The question is which pressure gives MnNiSi (P6_3/mmc) a density of 7.094 g/cm³, within 0.010 g/cm³. It was answered by calculations with MACE-MPA-0 in MACE 0.3.16. Calculations are available only at the following settings: 0, 1.5, 3 and 6 GPa.

Starting from 1.5 GPa, the first result is 6.882 g/cm³. The value so far is too low. Since pressure raises the density, the next setting to try is 6 GPa, which gives 7.100 g/cm³. The search is finished: the result lies within the tolerance, reached in two runs.